# Matching a target surface energy across films with (001) faces that contain carbon

The goal is a surface energy of 2.430 J/m², within 0.100 J/m², among 12 films with (001) faces that contain carbon. We calculate candidates one by one with r2SCAN in the unnamed plane-wave code.

Earlier calculations give the mean nearest-neighbour distance for every candidate, as the following table shows.

| candidate | crystal structure | film | mean nearest-neighbour distance (Å) |
|---|---|---|---|
| HfTa2C3(001) | Immm | 9.6 Å | 2.201 |
| TiC(001) | rock salt | 12.9 Å | 2.123 |
| CO2(001) | P4_12_12 | 9.9 Å | 1.330 |
| Hf3CN2(001) | Immm | 4.8 Å | 2.220 |
| PaC2(001) | I4/mmm | 6.1 Å | 1.653 |
| Ti6CN5(001) | Cmmm | 6.4 Å | 2.065 |
| ScC(001) | rock salt | 18.5 Å | 2.318 |
| Ta4NbC4(001) | I4/m | 8.9 Å | 2.134 |
| WMoC(001) | P2_12_12 | 6.0 Å | 2.075 |
| Ta2VC3(001) | Immm | 9.2 Å | 2.101 |
| CaC2(001) | I4/mmm | 9.5 Å | 1.685 |
| Ag2CO3(001) | P2_1/m | 4.9 Å | 1.555 |

Earlier results for films with (001) faces that contain carbon suggest a rule of thumb. If the mean nearest-neighbour distance is larger, the surface energy is mostly higher as well, and this steers the search. The first candidate is CaC2(001), and its surface energy comes out as 0.713 J/m². The result is too low. Next comes Ta2VC3(001), whose mean nearest-neighbour distance is larger at 2.101 Å, and it yields 3.622 J/m². This is too high, so we move to a crystal with a smaller mean nearest-neighbour distance: Ti6CN5(001), with 2.065 Å. It gives 1.408 J/m². Since the value is too low, we try WMoC(001), which has a larger mean nearest-neighbour distance (2.075 Å). It gives 3.368 J/m². This search finds no match. Going by the results and the rule that guides the search, the wanted mean nearest-neighbour distance lies between 2.065 Å and 2.075 Å. None of the candidates we have not yet tried fall in that window. The best result remains WMoC(001)'s, at 3.368 J/m².